**Tuning the volume per atom of AlAgSe2 (P-4m2) by share of Al replaced by Ga**

This section determines, by calculation with SevenNet-0 in SevenNet 0.13.0, the share of Al replaced by Ga that gives AlAgSe2 (P-4m2) a volume per atom of 25.432 Å³ to within 0.030 Å³. At settings other than 0, 33.3, 66.7 and 100 %, no runs could be done.

Starting at 100 %, one obtains 25.759 Å³. The value from the first run is too high, and that run used the extreme setting. Accordingly, the search continues on the one remaining side with 33.3 %, which gives 25.520 Å³. By a linear estimate based on the last two runs, the target lies at about 9 %. The next run is therefore at 0 %, with the result 25.368 Å³. The target of 25.432 Å³ falls between the results for 0 % and 33.3 %, two adjacent settings, and outside the tolerance of both. The result for 0 %, 25.368 Å³, is the closer. Connecting the two results by a straight line gives about 14 % as the point where the target is reached.